The aim is to find the biaxial strain in the (010) plane that brings the density of Sr2HfTiO6 (Pmm2) to 6.500 g/cm³ within 0.020 g/cm³, using r2SCAN calculations performed in VASP. The available runs are restricted to the settings -1.5, 0, +1.5 and +3 %.

The initial run is made at +1.5 % and gives 6.212 g/cm³.

The last value was too low. Because stretching a crystal usually lowers its density, the search continued at 0 %, where the value is 6.346 g/cm³.

The last two results, joined by a straight line, reach the target at roughly -1.7 %. At -1.5 %, the nearest available setting, the result is 6.487 g/cm³.

With this result the target of 6.500 g/cm³ is met within the tolerance, and the search ends.